The search determines the pressure at which the density of TaNbAl4Ni2 (Cm) reaches 7.04 g/cm³ to within 0.02 g/cm³, using RPBE calculations in SIESTA 5.4.2. Values exist only at 0, 2.5, 5, 7.5 and 10 GPa, with no intermediate settings.

At 0 GPa the result is 6.88 g/cm³. The result is too low, and because pressure raises the density, the correction points toward 2.5 GPa. The run there gives 7.00 g/cm³.

The last step went the right way but not far enough, so 5 GPa is next, giving 7.11 g/cm³. No available setting reaches the target of 7.04 g/cm³. The neighbouring settings 2.5 GPa and 5 GPa give results on either side of it, but neither lies within the tolerance. The closest is 2.5 GPa, with 7.00 g/cm³, and a straight line between the two results reaches the target at about 3.4 GPa.